To find the strain along [111] under uniaxial stress at which the maximum zone-centre phonon frequency without LO shift of ScIn3N4 (Pm-3m) is 510.4 cm⁻¹, within 1.0 cm⁻¹, I ran a series of calculations with PET-MAD-S 1.6 in UPET. I should add that I can only run the calculations at -2.4, -1.2, 0, +1.2 and +2.4 % and at nothing in between.

The first setting was +2.4 %, with a result of 492.5 cm⁻¹. Because the run at the end of the range already gave too low a value, the remaining candidates all lay on one side of it. Of those, 0 % was next, and it gave 502.4 cm⁻¹.

On a straight line through the previous two points the target falls at about -1.9 %. Taking the nearest setting, -2.4 %, gave 518.0 cm⁻¹. A straight line through the last two runs reaches the target at about -1.2 %, and the nearest setting available is -1.2 %, which gave 510.2 cm⁻¹. Since this lies within the tolerance, the search was complete after four runs.